This part records a search among 8 single layers for an ionisation energy of 6.778 eV, within 0.080 eV. Each candidate was calculated on its own with PBEsol+D3(BJ) in GPAW 26.7.0. The geometries were relaxed with r2SCAN+D3(BJ) in a separate step before I ran these calculations.

For reference, this table shows the band gap of each candidate from earlier calculations.

| candidate | band gap (eV) |
|---|---|
| CaMg2Cl6 | 5.495 |
| GeAsSe | 1.959 |
| BiBr3 | 2.905 |
| SbAsO4 | 3.783 |
| GaIn5Se4S2 | 1.497 |
| Ge3Sb2O9 | 4.164 |
| CdCl2 | 4.054 |
| CdI2 | 2.410 |

I chose candidates using a trend from earlier results for single layers. Within this group, a larger band gap is mostly accompanied by a higher ionisation energy.

I calculated CaMg2Cl6 first. The result was 8.412 eV. That is too high, so I moved to a crystal with a smaller band gap: BiBr3, at 2.905 eV. It gave 7.159 eV. Following a straight line through the last two results leads to a band gap of about 2.117 eV. I ran GeAsSe, the nearest remaining candidate at 1.959 eV, and obtained 5.430 eV. From a linear estimate through the last two results, the target lies near a band gap of 2.697 eV. The closest remaining candidate is CdI2, at 2.410 eV. It gave 6.333 eV. The search ended with no crystal found. From the rule I followed and the values collected so far, I expected the band gap of the wanted crystal to fall between 2.410 eV and 2.905 eV. No candidate left untried has a band gap in that interval. Of the crystals I did compute, BiBr3 came closest, with 7.159 eV.